**Exercise: setting the mean nearest-neighbour distance of ZrTiN2 (C2/m) by changing the strain along [010] under uniaxial stress**

At which strain along [010] under uniaxial stress does the mean nearest-neighbour distance of ZrTiN2 (C2/m) reach 2.166 Å, within 0.001 Å? We answer this with r2SCAN calculations in VASP 6.6.1. In this exercise, calculations are limited to -0.8, 0, +0.8 and +1.6 %.

The first run, at 0 %, gives 2.170 Å.

At this point the result is too high, and stretching a crystal usually moves its atoms apart. The search therefore continues with −0.8 %, which yields 2.166 Å.

That is close enough to the target of 2.166 Å, and we stop after two runs.